## The maximum zone-centre phonon frequency without LO shift of crystals of space group P-4m2 and the choice of a candidate

Here the task is to find, among 10 crystals of space group P-4m2, a crystal with a maximum zone-centre phonon frequency without LO shift of 325.9 cm⁻¹, within 10.0 cm⁻¹. The maximum zone-centre phonon frequency without LO shift is calculated in UPET with PET-MAD-S 1.6, candidate by candidate. Below, each candidate is listed with its mean atomic mass, which is already known.

| candidate | mean atomic mass (u) |
|---|---|
| KTiCuN2 | 35.7 |
| SiGeSn2 | 84.5 |
| Hg6Te5S | 156.1 |
| GaInAsP | 72.6 |
| Cd6Te5S | 112.0 |
| In2BiAs | 128.4 |
| Zn6Te5S | 88.5 |
| Cu2AsF | 55.3 |
| GeSn2Pb | 129.3 |
| La3Sc3Zn2C2 | 70.6 |

Among crystals of space group P-4m2, a higher mean atomic mass has mostly gone together with a lower maximum zone-centre phonon frequency without LO shift in earlier results, and the choice of candidates follows this trend.

First, KTiCuN2 is calculated. Its maximum zone-centre phonon frequency without LO shift comes out as 532.1 cm⁻¹.

The value exceeds the target, so the search moves to a higher mean atomic mass, taking Zn6Te5S (88.5 u). Its result is 271.3 cm⁻¹.

The last two results, joined by a straight line, point to a mean atomic mass of about 77.4 u. The next candidate is GaInAsP, whose mean atomic mass of 72.6 u comes closest, and it gives 340.9 cm⁻¹.

The result is too high. The next candidate therefore has a higher mean atomic mass: SiGeSn2, at 84.5 u, which gives 324.3 cm⁻¹.

It is thus the crystal that was looked for.